We searched for the strain along [001] under uniaxial stress that brought the mean nearest-neighbour distance of Ti2SiGe3 (C2) to 2.605 Å, within 0.001 Å, using r2SCAN calculations in GPAW. Runs could be carried out only at -1, -0.5, 0, +0.5 and +1 %.

At 0 %, the first calculation gave 2.597 Å. The next setting followed from physics: stretching a crystal usually moves its atoms apart. As the value was too low, we ran +0.5 %, which gave 2.605 Å. This was close enough to the target, and we stopped the search at that point.